The question is which biaxial strain in the (001) plane brings the density of CaSO4 (Cmcm) to 3.106 g/cm³, within 0.006 g/cm³. Calculations with r2SCAN in VASP answer it. Runs are possible only at -2.4, -1.6, -0.8 and 0 %.

The search starts at 0 %. The result is 2.979 g/cm³. So far the result is too low. Since stretching a crystal usually lowers its density, the next setting is -0.8 %. It gave 3.021 g/cm³. The linear estimate from the last two runs is about -2.42 %. The closest setting on offer is -2.4 %. The result is 3.107 g/cm³. The target is met at -2.4 %, with 3.107 g/cm³. In total, three runs were needed.